Our question concerns Al2Ga2SnO8 (C2/m): what biaxial strain in the (001) plane brings its band gap to 2.77 eV, give or take 0.01 eV? To find out, we run PBEsol calculations in VASP 6.6.1. For this task, the runs have been set up at -1, 0, +1 and +2 % and at no other settings.

The first calculation, at 0 %, yields 2.70 eV. That is below the target, but one point is not enough to know in which direction to move. A second run at -1 % gives 2.78 eV.

This lies within the tolerance of the target, so the search ends here. An interpolation between the runs places the exact value of 2.77 eV at about -0.88 %.